Finding a crystal with a given work function among films that contain silicon

The search ran over 14 films that contain silicon, looking for a work function of 4.323 eV within 0.060 eV. Candidates were calculated one after another with PBEsol in the unnamed code. Here is the mean nearest-neighbour distance for each candidate, as known from earlier calculations.

| candidate | crystal structure | film | mean nearest-neighbour distance (Å) |
|---|---|---|---|
| Ba2SrSi6(010) | C2/m | 4.0 Å | 2.68 |
| Ti2MoSi6(001) | C222 | 12.9 Å | 2.54 |
| TiNiSi(100) | Pnma | 9.1 Å | 2.35 |
| Y4Ni3Si(001) | – | 11 Å, Si at the surface | 2.59 |
| CaCo2Si2(100) | I4/mmm | 7.7 Å | 2.36 |
| Co2CuAuSi4(010) | – | 11 Å, Au at the surface | 2.30 |
| CeCo2Si2(100) | I4/mmm | 5.8 Å | 2.36 |
| MoSiAs(001) | – | 8 Å, As at the surface | 2.61 |
| PdPtSiGe(010) | Pmc2_1 | 12.2 Å | 2.44 |
| NiIr2Si6(100) | I4/mmm | 7.9 Å | 2.36 |
| NiPtSiGe(010) | P2_1/m | 5.3 Å | 2.31 |
| Hf2Ti2Si6GeSn(100) | – | 9 Å, Sn at the surface | 2.57 |
| PdSi(100) | Pnma | 5.5 Å | 2.39 |
| Cu2SiSe3(010) | Cc | 5.8 Å | 2.31 |

Earlier results for films that contain silicon showed that those with a larger mean nearest-neighbour distance mostly had a smaller work function. We used that to guide the choice.

First up was TiNiSi(100). Its work function was 4.755 eV. The value was too high. Next came PdSi(100), a crystal with a larger mean nearest-neighbour distance (2.39 Å), and it gave 5.028 eV. For PdSi(100) the value went the wrong way, which showed that mean nearest-neighbour distance did not tell the whole story. The search continued. With the result above the target, we chose Ti2MoSi6(001), which had a larger mean nearest-neighbour distance at 2.54 Å, and got 3.737 eV. From the last two results, a straight line gave about 2.47 Å as the mean nearest-neighbour distance to aim for. Among the remaining crystals PdPtSiGe(010) was closest, at 2.44 Å, and it gave 4.365 eV. So this crystal was the one, and the search ended.